### Finding the shear strain between [1-100] and [0001] that gives ZrTiSeS3 (P3m1) a desired mean nearest-neighbour distance

At which shear strain between [1-100] and [0001] does the mean nearest-neighbour distance of ZrTiSeS3 (P3m1) come to 2.5158 Å, within 0.0004 Å? We settle this by calculations with rev-vdW-DF2 in Quantum ESPRESSO. Calculations are available only at the following settings: 0, +1.8, +3.6 and +5.4 %.

The search opens with a run at +5.4 %, which gives 2.5073 Å. The opening run was placed at the edge of the range of settings. Its result fell short of the target, which leaves only the settings on one side to explore. Moving to +3.6 % gives 2.5080 Å. That moved in the right direction without reaching the target. A run further on, at +1.8 %, gives 2.5150 Å. Since the last step helped but fell short, we take a further step to 0 %, which gives 2.5170 Å. Between 0 % and +1.8 % the result passes through 2.5158 Å, but no available setting lies close enough to it. The best we can offer is +1.8 %, which gives 2.5150 Å. If the results change linearly between the two settings, the target would be met at about +1.1 %.